Which biaxial strain in the (010) plane gives CoNiCu (C2) a mean nearest-neighbour distance of 2.40 Å within 0.01 Å? Calculations with EAM in LAMMPS 22 Jul 2025 answer this. Runs are restricted to -4.5, -3, -1.5 and 0 %, with no intermediate settings possible.

The first run, at 0 %, gives 2.50 Å. Because stretching a crystal usually moves its atoms apart, a value that is too high points to -3 % as the next setting. That run gives 2.44 Å. By a linear estimate, the target lies at about -5.0 %. The next run uses -4.5 %, the nearest available, and gives 2.40 Å. With the result this close to 2.40 Å, within the tolerance, no further runs are needed. The search took three runs.